Among 12 crystals that contain copper, we look for one with a bulk modulus of 106.75 GPa, to within 5.00 GPa. Candidates are calculated one after another with PBEsol in the unnamed code.

From earlier calculations, the volume per atom of every candidate is known. The values are:

\begin{tabular}{lr}
\hline
candidate & volume per atom (Å³) \\
\hline
Al2Ni3Cu3 (P-4m2) & 11.37 \\
AlInCu2O4 (C2/m) & 11.77 \\
CuAg5Sn6 (P-3m1) & 21.74 \\
Al2CuAg (P-6m2) & 14.75 \\
Al2Cu2TeS3 (C2) & 19.96 \\
Ga2CuAgTe2Se2 (C2) & 25.48 \\
Sr2Cu2SeSF2 (P4mm) & 16.92 \\
Ga3CuP2Se2 (P-4m2) & 20.77 \\
La2CuAg (P4/mmm) & 24.53 \\
La2CoCuO6 (R-3) & 11.19 \\
TiAl5Cu (P4/mmm) & 15.57 \\
In3NiCu (P3m1) & 17.95 \\
\hline
\end{tabular}

Earlier results for crystals that contain copper show that those with a larger volume per atom mostly have a lower bulk modulus. This guides the choice of the next candidate.

1. The search begins with La2CuAg, which gives 58.12 GPa.
2. The last result is too low, so the next candidate has a smaller volume per atom: Al2Cu2TeS3, with 19.96 Å³. It gives 79.82 GPa.
3. Linear estimate: volume per atom about 14.29 Å³. Nearest remaining candidate: Al2CuAg, 14.75 Å³. Result: 114.64 GPa.
4. The linear estimate from the last two results is a volume per atom of about 15.93 Å³. The closest remaining candidate is TiAl5Cu, at 15.57 Å³, which gives 106.65 GPa.

This crystal meets the target 106.75 GPa within the tolerance, so it is the one sought. The search ends after four runs.